Finding the pressure at which WMo3N4 (P6_3mc) reaches a given density

Question: which pressure gives WMo3N4 (P6_3mc) a density of 11.19 g/cm³, to within 0.01 g/cm³? Runs with the unnamed plane-wave code at the PBEsol level settle it. We can run at 0, 2.5, 5 and 7.5 GPa and at no other setting.

The first run, at 0 GPa, gives 11.12 g/cm³.

The value so far is too low. Since pressure raises the density, the next setting is 2.5 GPa, which gives 11.19 g/cm³.

At 2.5 GPa, 11.19 g/cm³ meets the target of 11.19 g/cm³, after two runs.